We sought, among 11 crystals of space group R-3m, a crystal with a longitudinal speed of sound of 4.540 km/s, within 0.100 km/s. The longitudinal speed of sound was calculated for one candidate at a time with MACE-MPA-0 in MACE.

Each candidate's mean nearest-neighbour distance is already known from earlier calculations, and the values are tabulated as follows.

\begin{tabular}{lr}
\hline
candidate & mean nearest-neighbour distance (Å) \\
\hline
TiSi5N8 & 1.8370 \\
LaMgPO & 2.4579 \\
Mg4Zn3O7 & 2.1323 \\
ZrTiO4 & 2.1164 \\
NiAgPt2 & 2.6574 \\
Ge3Sn3P8 & 2.4741 \\
Ca3ZnO4 & 2.3377 \\
Mg6Sb3As & 2.7598 \\
Hf3Ge3N8 & 1.9905 \\
ScSb5O12 & 2.0222 \\
ZrV4N5 & 2.0752 \\
\hline
\end{tabular}

The choice of the next candidate draws on earlier results for crystals of space group R-3m, in which a larger mean nearest-neighbour distance was mostly accompanied by a lower longitudinal speed of sound.

For Mg4Zn3O7, taken first, the result is 7.391 km/s. The value lies above the target. The next candidate, Ge3Sn3P8, has a larger mean nearest-neighbour distance of 2.4741 Å and yields 4.536 km/s. This crystal meets the requirement, and no further candidates were examined.